Which of 14 films that contain indium has an ionisation energy of 5.9 eV, within 0.1 eV? The ionisation energy is calculated with HSE03 in VASP, one candidate at a time. Before these calculations, the structures had been relaxed with another method, r2SCAN. The following table collects the band gap of the candidates from earlier calculations.

```
candidate         crystal structure    film  band gap (eV)
Al3GaInP5(11-20)                R3m   3.9 Å            2.7
GaIn2Sb3(010)                  Imm2  20.3 Å            0.6
Sc5InN6(100)                   C2/m   9.6 Å            1.4
Al2InSb3(010)                  Imm2   6.7 Å            0.4
In5Sb3P2(100)                  Imm2   4.4 Å            1.8
CuInS2(110)                   I-42d   3.9 Å            2.3
AlGaIn3P5(11-20)                R3m   6.1 Å            1.1
GaIn2SbAs2(100)                Imm2   6.5 Å            0.8
Al2In3As5(11-20)                R3m   6.3 Å            0.9
NbInO4(001)                    P2/c   7.7 Å            3.8
InAs(001)                      Pa-3   3.8 Å            2.2
InSb(110)               zinc blende   6.9 Å            0.6
Sc3InN4(100)                 I4/mmm   9.0 Å            2.2
Ga2InAs3(010)                  Imm2  12.5 Å            1.2
```

Earlier data on films that contain indium show a tendency that helps here. Those with a larger band gap mostly also have a higher ionisation energy, and the next candidate is chosen accordingly. We begin with Sc3InN4(100). Its ionisation energy comes out as 4.4 eV. The result falls short, and the next choice is NbInO4(001), whose band gap of 3.8 eV is larger. It yields 7.5 eV. The last two points, on a straight line, reach the target at a band gap near 3.0 eV. The nearest candidate still untried is Al3GaInP5(11-20) (2.7 eV), which gives 6.2 eV. Joining the last two results by a straight line, the target falls at a band gap of roughly 2.4 eV. Among those left, CuInS2(110) with 2.3 eV is nearest, and its result is 5.9 eV. With this result the search is complete, and this is the crystal that was looked for.